# Matching a set maximum zone-centre phonon frequency without LO shift within a group of crystals that contain zinc

Which of 12 crystals that contain zinc has a maximum zone-centre phonon frequency without LO shift of 156.1 cm⁻¹, within 20.0 cm⁻¹? The maximum zone-centre phonon frequency without LO shift is calculated for one candidate at a time, with PBE+D4 in CP2K.

For each candidate, the volume per atom was calculated earlier. These values appear below.

| candidate | volume per atom (Å³) |
|---|---|
| Zn3HgSe2S2 (P3m1) | 22.80 |
| Zn3CdSe4 (Amm2) | 25.66 |
| ZnO (P4_2/mnm) | 12.72 |
| HgZnTe2 (P-4m2) | 31.93 |
| ZnSiN2 (R3m) | 10.56 |
| Zn3CdO4 (Amm2) | 13.82 |
| Zn3CdS4 (Amm2) | 22.06 |
| ZnHgS2 (P-4m2) | 22.62 |
| ZnAu (CsCl type) | 15.54 |
| ZnIn2Se4 (I-4) | 26.86 |
| HgZnTe2 (R3m) | 32.00 |
| ZnCdSeS (P3m1) | 24.18 |

Earlier results for crystals that contain zinc suggest a rule. A larger volume per atom mostly comes with a lower maximum zone-centre phonon frequency without LO shift. Candidates were chosen with this in mind.

The first candidate is Zn3HgSe2S2. Its maximum zone-centre phonon frequency without LO shift is 325.0 cm⁻¹.

The result is too high. The next crystal, ZnIn2Se4, has a larger volume per atom of 26.86 Å³. It yields 237.1 cm⁻¹.

A straight line through the last two results puts the target at a volume per atom of about 30.60 Å³. Of the remaining candidates, HgZnTe2 (P-4m2) comes nearest, with 31.93 Å³. It gives 143.0 cm⁻¹.

The crystal meets the condition. The search took three runs.